### Setting biaxial strain in the (11-20) plane so that AlP (wurtzite) has the wanted maximum zone-centre phonon frequency without LO shift

The aim is to find the biaxial strain in the (11-20) plane at which AlP (wurtzite) has a maximum zone-centre phonon frequency without LO shift of 396.79 cm⁻¹, to within 2.00 cm⁻¹. The runs use GFN1-xTB in tblite. Only the settings -3.6, -2.4, -1.2 and 0 % are available, so the search is limited to these values.

We start at -3.6 % and get 408.52 cm⁻¹. The value from the first run, made at the extreme setting, is too high. With only one direction left, we take -2.4 % next. The result is 395.53 cm⁻¹. The result matches the target within the tolerance, so we stop here.